The aim here is to find the biaxial strain in the (0001) plane at which WMoSe2S2 (P-6m2) has a maximum zone-centre phonon frequency without LO shift of 418.4 cm⁻¹, within 0.5 cm⁻¹. The calculations use PBE+D3(BJ) in the unnamed code. The available runs cover -1, -0.5, 0, +0.5 and +1 %, and nothing in between or beyond.

At +0.5 %, the first result is 421.4 cm⁻¹. That is too high, and one run doesn't show which way to go, so a second run follows at 0 %. It gives 424.1 cm⁻¹. Drawing a straight line through the last two results puts the target near +1.06 %. The nearest setting we can use is +1 %, with a result of 418.7 cm⁻¹. This is close enough to the target of 418.4 cm⁻¹, and the search ends after three runs.